### Matching a target distance to the site's neighbours in ZrHfO4 (P-4m2) by varying the share of O replaced by N

The question here is at which share of O replaced by N the distance to the site's neighbours of ZrHfO4 (P-4m2) reaches 2.5012 Å, within 0.0050 Å. We answer it with LDA calculations in VASP. We were able to run the calculations at 0, 3.12, 6.25 and 12.5 %, and at no other settings.

Starting at 6.25 %, we obtain 2.4207 Å.

Because the value lies below the target and the direction is not yet known, we add a run at 12.5 %. It yields 2.5013 Å.

The search is therefore complete after two runs.